**In search of the right pressure: the density of MgSnO2 (P4mm)**

At which pressure does the density of MgSnO2 (P4mm) come to 4.649 g/cm³, within 0.030 g/cm³? I tried to answer this with PBEsol+D3 calculations in SIESTA. Only the following settings could be computed: 0, 2, 4 and 6 GPa.

My first run, at 0 GPa, gives 4.389 g/cm³.

So far the value was too low. It is well established that pressure raises the density, so the next setting to try was 4 GPa, and it gave 4.880 g/cm³.

A straight line through the last two runs reaches the target at about 2.1 GPa. The nearest setting available is 2 GPa, and it gives 4.666 g/cm³.

This falls within the tolerance, and I stopped there.

I have gathered all of these runs in the table that follows, listed in the order I ran them.

```
pressure (GPa)  density (g/cm³)
0                         4.389
4                         4.880
2                         4.666
```